We want to find the share of Si replaced by Ge that brings the static permittivity of Si3N4 (Fd-3m) to 14.2, with a tolerance of 0.2, using PBEsol calculations in VASP 6.6.1. Runs are available only at 0, 33.3, 66.7, 83.3 and 100 %, and no intermediate settings may be used.

The first run, at 33.3 %, gives 12.5. That lies too low, but with only one result we cannot yet tell which way to move. A second run at 0 % gives 12.4. That moved away from the target, so the next run is at 83.3 %, on the opposite side, and yields 14.9. From a linear estimate through the last two runs, the target should lie near 60 %. The closest setting on offer is 66.7 %, which gives 14.1. The result is within the tolerance of the target, so we stop here, having made four runs.